# A crystal with the wanted band gap among crystals that contain zinc

Using GPAW with revPBE, candidates among 10 crystals that contain zinc are calculated one by one until one has a band gap of 2.109 eV, within 0.080 eV. Geometries come from an earlier relaxation with PBE. Already available for all candidates is the mean atomic mass:

| candidate | mean atomic mass (u) |
|---|---|
| Ba2ZnBiAs (Ima2) | 124.79 |
| CaZn6CdS8 (P-42m) | 50.08 |
| ZnCd2TeSe2 (Imm2) | 95.96 |
| ZnAu (CsCl type) | 131.18 |
| ZnW6SiSe6 (P-6) | 119.31 |
| ZnS (zinc blende) | 48.72 |
| BaZnCd2O4 (P4/mmm) | 61.44 |
| MgZnCd2S4 (I-4) | 55.34 |
| ZnHg2Te3 (Imm2) | 141.56 |
| Mg2ZnCdSe4 (Pm) | 67.79 |

Guide for the choice: in earlier results for crystals that contain zinc, a higher mean atomic mass mostly comes with a smaller band gap.

1. Beginning with ZnCd2TeSe2 gives 0.535 eV.
2. To bring the value up, CaZn6CdS8 is chosen (mean atomic mass 50.08 u, lower). Result: 1.981 eV.
3. The result is below target. Next comes ZnS, whose mean atomic mass is lower at 48.72 u, and it gives 2.125 eV.

Close enough to 2.109 eV, so this crystal is the answer. Stopped after three runs.